Locating the pressure that yields a desired volume per atom for Rb4PdPtF12 (R-3m)

At which pressure does the volume per atom of Rb4PdPtF12 (R-3m) reach 17.9 Å³, within 0.2 Å³? We answer this with PBE calculations in CP2K 2026.2. Runs can be carried out only at 0, 1.5, 3 and 6 GPa, with no intermediate settings.

We start at 0 GPa and obtain 19.3 Å³. The value obtained so far is too high. It is known that pressure lowers the volume per atom, so the search moves to 3 GPa and obtains 16.8 Å³.

Drawing a straight line through the last two results points to about 1.7 GPa. The run at 1.5 GPa, closest to this, gives 17.8 Å³. The search is complete after three runs, since this value matches the target within the tolerance.

The runs, in the order carried out, are collected in the following table.

```
pressure (GPa)  volume per atom (Å³)
0                               19.3
3                               16.8
1.5                             17.8
```